The question is which of 14 crystals of four elements has a band gap of 1.323 eV, within 0.080 eV. I calculated the band gap for one candidate at a time, with PBEsol in VASP. The formation energy of every candidate is already known from earlier calculations. I have listed them below.

| candidate | structure | formation energy (eV/atom) |
|---|---|---|
| MgZnCdO3 | P2_1/m | −1.71 |
| ScBiSeO2 | I4mm | −1.98 |
| Sr3TiSnO7 | I4mm | −2.82 |
| KLiTa2O6 | R32 | −2.71 |
| Al2Ga3InP6 | P-4m2 | −0.41 |
| TaNbCo8Mo2 | P3m1 | −0.13 |
| AlGa2InAs4 | P3m1 | −0.28 |
| ScHf2AuO6 | Pmm2 | −2.76 |
| Cs4Sn3PbI12 | Im-3m | −1.12 |
| K2MnAgF6 | Fm-3m | −2.32 |
| AlNiRuW | F-43m | 0.05 |
| AuMo2SbO8 | P2 | −1.54 |
| Nb2Cr3Mo3N8 | Pm | −0.68 |
| Zn5TeSe3S | Imm2 | −0.62 |

I went by a trend seen in earlier results for crystals of four elements. Those with a higher formation energy mostly have a smaller band gap.

1. The first candidate is ScHf2AuO6. Its band gap comes out as 1.420 eV.
2. That is too high. So the next candidate has a higher formation energy: KLiTa2O6, at −2.71 eV/atom. It gives 2.508 eV.
3. KLiTa2O6 took the result further from the target. That shows the formation energy is only a rough guide. Since the result lies above the target, the next candidate should have a higher formation energy. The choice is AuMo2SbO8 (−1.54 eV/atom), giving 0.706 eV.
4. Joining the last two results with a straight line, the target falls at a formation energy of about −1.94 eV/atom. Of the remaining crystals, ScBiSeO2 is closest, at −1.98 eV/atom. It gives 1.319 eV.

That matches the target of 1.323 eV. The search ends with this crystal, after four runs.